Using LDA in SIESTA 5.4.2, we search for the strain along [1-100] under uniaxial stress that gives Zn2Cd3Se2S3 (R3m) a band gap of 1.08 eV, within 0.01 eV. The geometries were not relaxed in this step, but earlier with PBEsol. Calculations were possible only at -4.5, -3, -1.5 and 0 %.

Our first run is at 0 %, and it comes out at 1.12 eV. With the first run at an extreme setting and its value too high, every remaining setting lies on one side of it. Of these, we take -1.5 % next, and it gives 1.07 eV.

Since the result now agrees with the target within the tolerance, no further runs are needed. To hit 1.08 eV exactly, interpolation between the runs suggests about -1.20 %.